This section asks which biaxial strain in the (110) plane gives V3Mn3Ga2N2 (P-4m2) a density of 6.977 g/cm³, within 0.006 g/cm³. Each run is a PBE calculation in the unnamed code. Runs can be carried out at -1.5, -1, -0.5 and 0 % but not in between or beyond these settings.

Our first run is at 0 % and gives 6.935 g/cm³. It is well established that stretching a crystal usually lowers its density. With the current value too low, the sensible next choice is −0.5 %, and it yields 6.974 g/cm³. Since this lies within the tolerance, no further runs are needed.